Which of 11 films with (010) faces that contain phosphorus reaches an ionisation energy of 5.099 eV, within 0.030 eV? We answer by computing candidates in turn with r2SCAN in VASP.

The table gives the mean nearest-neighbour distance of the candidates, taken from earlier calculations.

| candidate | crystal structure | film | mean nearest-neighbour distance (Å) |
|---|---|---|---|
| Al4Sb2AsP(010) | Cm | 8.3 Å | 2.4503 |
| Al3AsP2(010) | Imm2 | 5.9 Å | 2.3520 |
| Al4GaAsP4(010) | Cm | 5.8 Å | 2.3433 |
| Al2PN(010) | Cm | 15.6 Å | 1.9893 |
| Al5SbAs3P(010) | Cm | 6.1 Å | 2.4244 |
| AlGaInP3(010) | Cm | 5.9 Å | 2.3665 |
| Al5SbAs2P2(010) | Imm2 | 8.1 Å | 2.4082 |
| Al3AsPN(010) | Imm2 | 7.4 Å | 2.1131 |
| In3SbAsP(010) | Cm | 6.5 Å | 2.6120 |
| Al3GaIn2As3P3(010) | Cm | 18.2 Å | 2.4058 |
| AlIn2SbP2(010) | Imm2 | 8.6 Å | 2.5178 |

The choice of candidates follows a trend in earlier results for films with (010) faces that contain phosphorus. There, a larger mean nearest-neighbour distance mostly comes with a lower ionisation energy.

We compute Al2PN(010) first and obtain 5.722 eV. The value lies above the target, so we move to a larger mean nearest-neighbour distance. Al4GaAsP4(010) has 2.3433 Å and gives 5.724 eV. Al4GaAsP4(010) does not follow the trend. Its result moves away from the target, so the mean nearest-neighbour distance is not the sole guide. The search goes on. Since the value is above the target, we try In3SbAsP(010), with a larger mean nearest-neighbour distance of 2.6120 Å. This gives 5.101 eV. It matches 5.099 eV within the tolerance. The search ends after three runs.